Target: an effective hole mass of 1.296 mₑ, within 0.060 mₑ, among 8 crystals that contain zinc. Calculations are revPBE in SIESTA 5.4.2, one candidate per run. The crystal structures had been relaxed with PBE before these calculations.

Earlier calculations give the following minimum direct gaps for the candidates:

```
candidate	structure	minimum direct gap (eV)
Sc2Zn2O5	P6_3/mmc	2.717
MgZnSn2O6	R3	2.039
ZnHgC2O6	R-3	2.868
Zn2Al2O5	P6_3/mmc	2.193
MgZn5Se3S3	P3m1	1.803
ZnPbSeS	R3m	1.108
Zn5TeSe2S2	R3m	0.529
Ta2Zn2O7	Fd-3m	2.240
```

Earlier results for crystals that contain zinc show that those with a larger minimum direct gap mostly have a larger effective hole mass. I use this to choose the next candidate.

For Zn2Al2O5, the first candidate, the result is 1.173 mₑ.

The result is below the target, so I picked Ta2Zn2O7, with a larger minimum direct gap of 2.240 eV. Result: 1.332 mₑ.

Close enough to 1.296 mₑ. This is the one.